This section describes a search for the strain along [11-20] under uniaxial stress that brings the uniaxial stress of GaAlN2 (R3m) to 3.49 GPa, with a tolerance of 0.40 GPa. All runs use PBEsol in VASP 6.6.1. Only the settings -1.5, -0.75, +0.75 and +1.5 % are available for runs.

Starting at +1.5 %, the first result is 4.29 GPa.

The next setting is +0.75 %, since the value so far is too high and more stretching needs more tensile stress. The run with +0.75 % returns 2.20 GPa.

A setting within the tolerance is not found. The results for the adjacent settings +0.75 % and +1.5 % lie on either side of the target of 3.49 GPa, each outside the tolerance. Of the two, +1.5 % is closer, at 4.29 GPa. The target is estimated to be reached at about +1.21 % by a straight line between them.